The question addressed is which of 10 crystals of four elements has an effective hole mass of 0.20 mₑ, within 0.05 mₑ. The effective hole mass is calculated one candidate at a time with r2SCAN in GPAW 26.7.0. Prior to these calculations, all structures were relaxed with rev-vdW-DF2. Values of band gap from earlier calculations are given below for each candidate.

```
candidate   structure  band gap (eV)
MnGeBi2Te5       P3m1           0.68
ScGe2SbS5        P3m1           0.85
WMo3Te6S2          Pm           0.77
ScGe2SbTe5       P3m1           0.35
Sn4Te2SeS          Pm           0.50
WMoSe2S2        P-6m2           0.99
GeSnSeS            Pm           0.82
AuBiNF           P3m1           0.79
Sn2Pb2Se3S         Pm           0.65
Ge8Te2Se5S         Pm           0.55
```

In choosing candidates, use is made of earlier results for crystals of four elements, in which a larger effective hole mass was mostly found where the band gap was larger. A first calculation was made for WMo3Te6S2, giving 1.61 mₑ. That is too high, so the next candidate should have a smaller band gap: ScGe2SbTe5, with a band gap of 0.35 eV. It gives 0.08 mₑ. The value is too low. The search moves to a larger band gap. For Sn4Te2SeS, with 0.50 eV, the result is 0.18 mₑ. Since this crystal meets the target, it is taken as the result of the search, which required three runs.